### Tuning the uniaxial stress of InP (zinc blende) by strain along [111] under uniaxial stress

Find the strain along [111] under uniaxial stress at which InP (zinc blende) has a uniaxial stress of -1.1 GPa, within 0.2 GPa. The runs use LDA in SIESTA 5.4.2. We may compute the crystal at -2, -1, +1 and +2 % and at no other setting.

A first run at +1 % yields 1.1 GPa. The value is too high. We know that more stretching needs more tensile stress, so -1 % is the setting to try, and it yields -1.1 GPa. This lies within the tolerance, so the search ends after two runs.